# The hunt for a set change in volume per atom among point defects in crystals that contain aluminium

There are 15 point defects in crystals that contain aluminium to choose from, and the target is a change in volume per atom of 2.273 %, within 0.100 %. Each candidate gets its own GFN1-xTB calculation in tblite 0.8.0. As a starting point, here is the distance to the site's neighbours of each candidate from earlier calculations.

| candidate | crystal structure | defect | mean distance to neighbours (Å) |
|---|---|---|---|
| AlIn2AsP2 | I-4m2 | S-doped, cell of 30 atoms | 2.61 |
| AlInAsP | Pmm2 | Ga-doped, cell of 24 atoms | 2.46 |
| Al2Ga3SbAs4 | R3m | Pb-doped, cell of 30 atoms | 2.80 |
| Al2GaAsP2 | Imm2 | Mg-doped, cell of 30 atoms | 2.51 |
| Al4In4AsP7 | P2 | S-doped, cell of 32 atoms | 2.50 |
| AlAs | zinc blende | 3.7% Bi | 2.57 |
| Al2AsP | Pm | Bi-doped, cell of 48 atoms | 2.60 |
| Al2GaAs3 | Imm2 | P-doped, cell of 30 atoms | 2.40 |
| Al7As5P2 | R3m | Be-doped, cell of 42 atoms | 2.30 |
| Al5GaAs2P4 | Cm | Te-doped, cell of 36 atoms | 2.77 |
| AlB5N6 | R3 | O-doped, cell of 48 atoms | 1.60 |
| Al3As2P | P3m1 | Ge-doped, cell of 24 atoms | 2.59 |
| AlGa4As4P | R3m | Sn-doped, cell of 30 atoms | 2.61 |
| Al7As4P3 | C2 | Zn-doped, cell of 28 atoms | 2.55 |
| AlGa2In3P6 | P31m | Hg-doped, cell of 36 atoms | 2.58 |

For point defects in crystals that contain aluminium, earlier calculations suggest that the change in volume per atom is mostly larger when the distance to the site's neighbours is larger. The choice of candidates follows that trend. The first candidate is S-doped AlIn2AsP2, and its change in volume per atom comes out as 0.771 %. To bring the value up, a crystal with a larger distance to the site's neighbours is chosen: Pb-doped Al2Ga3SbAs4, at 2.80 Å. It gives 2.292 %. That matches the target of 2.273 %, so this crystal is the one sought.